Using HSE06@PBE in GPAW 26.7.0, we look for the biaxial strain in the (0001) plane that brings the band gap of GaInTeSe (R3m) to 0.4 eV, within 0.1 eV. Before these calculations, all structures had been relaxed using PBE+D3(BJ). The runs are restricted to -2.4, -1.2, 0 and +1.2 %. No other settings can be used.

We start at 0 %, which gives 0.9 eV. That is too high, and a single run does not show which way to go, so a second run is made at +1.2 %. It gives 0.4 eV. That is close enough to the target of 0.4 eV, and the search stops after two runs.